### Finding the strain along [11-20] under uniaxial stress that gives WMoSe2S2 (P3m1) a chosen density

The goal is to find the strain along [11-20] under uniaxial stress that gives WMoSe2S2 (P3m1) a density of 7.846 g/cm³, within 0.007 g/cm³. Calculations with PET-OMAD-S+D3(BJ) in UPET are used for this. Runs are possible only at the following settings: -1, 0, +1 and +2 %.

The first calculation is at -1 %. The result is 7.981 g/cm³. So far the result is too high. Since stretching a crystal usually lowers its density, the next setting should be 0 %. The run with 0 % gives 7.933 g/cm³. The last two runs define a straight line. This line reaches the target at roughly +1.8 %. The run at the nearest setting, +2 %, gives 7.847 g/cm³. The target of 7.846 g/cm³ is met within the tolerance. The search took three runs.